Calculations with PBE in Quantum ESPRESSO were run to find the pressure that brought the density of V (bcc) to 6.303 g/cm³ within 0.030 g/cm³. No runs could be made outside the settings 0, 5, 10 and 20 GPa.

Run one was done at 20 GPa and gave 6.895 g/cm³. The last result was too high. The next setting, 5 GPa, was chosen on the side indicated by the fact that pressure raises the density. It gave 6.455 g/cm³. A linear estimate from the last two results put the target at about -0.2 GPa. The run was made at 0 GPa, the closest setting, and gave 6.288 g/cm³. This satisfied the target value, 6.303 g/cm³, within the tolerance. The search was stopped after three runs.